**Mean nearest-neighbour distance of crystals of four elements: selection of a candidate**

Among 11 crystals of four elements, one with a mean nearest-neighbour distance of 2.248 Å within 0.040 Å is sought. Each candidate is calculated separately using PBE in Quantum ESPRESSO.

Known values of mean atomic mass for each candidate are given in the table.

```
candidate    structure  mean atomic mass (u)
Cs2MgTiBr6       P-3m1                 81.74
Sr2RuPbO6         C2/m                 57.95
NbWMoSi6          Imm2                 60.13
ZnCdW2O8            P2                 56.12
CoNiMoSi6         I4mm                 42.45
YSc4GaN6          P2/m                 35.21
AlInSbP           P3m1                 73.63
Sr2ZrHfO6         Pmna                 54.09
BaCa2PbSe       P4/mmm                100.73
Ni2RuMo3Si3       P3m1                 65.62
LiHf2AlO6         Pmm2                 48.69
```

For crystals of four elements, earlier results indicate that the mean nearest-neighbour distance is mostly larger when the mean atomic mass is higher. This rule guided the next choice.

Starting with CoNiMoSi6, the calculated mean nearest-neighbour distance is 2.342 Å.

Since the value is too high, the next candidate should have a lower mean atomic mass. YSc4GaN6 (35.21 u) is chosen and gives 2.239 Å.

This crystal is therefore the one that was looked for.